Finding the strain along [0001] under uniaxial stress that gives MgZnO2 (R-3m) a target band gap

At which strain along [0001] under uniaxial stress does MgZnO2 (R-3m) attain a band gap of 4.14 eV, within 0.02 eV? G0W0@PBE calculations in VASP address this. All structures had previously been relaxed at the PBE level. We considered exclusively the values -1.2, 0, +1.2 and +2.4 %.

A first calculation at +2.4 % returns 3.99 eV.

With the first run at an extreme setting falling short of the target, the search continues only toward the remaining side. At +1.2 %, the value is 4.10 eV.

Since the previous step did not go far enough, 0 % is tried and returns 4.19 eV.

Since neither 0 % nor +1.2 % gives a result within the tolerance, no setting is found, even though these neighbours bracket the target of 4.14 eV. The closest is +1.2 %, at 4.10 eV. By linear interpolation, the target corresponds to about +0.7 %.

Below, the runs appear in the order in which they were made.

```
strain (%)  band gap (eV)
2.4                  3.99
1.2                  4.10
0                    4.19
```